# Finding the pressure that gives BiClO (P4/nmm) a chosen lattice parameter c

This section searches for the pressure that gives BiClO (P4/nmm) a lattice parameter c of 7.148 Å, within 0.020 Å, using PBE+D3(BJ) in VASP 6.6.1. Runs are limited to 0, 2, 4, 6 and 8 GPa, and no other setting can be chosen.

We start at 0 GPa and obtain 7.328 Å. So far the result is too high, and pressure usually shortens the lattice parameters. The search therefore moves to 4 GPa, on the side that corrects this, and obtains 7.051 Å.

A linear estimate based on the last two runs points to about 2.6 GPa. At 2 GPa, the closest setting available, we obtain 7.159 Å. That is close enough to 7.148 Å to fall within the tolerance, and the search stops after three runs.

The following table gives each run from the steps above, in the order in which they were made.

```
pressure (GPa),c (Å)
0,7.328
4,7.051
2,7.159
```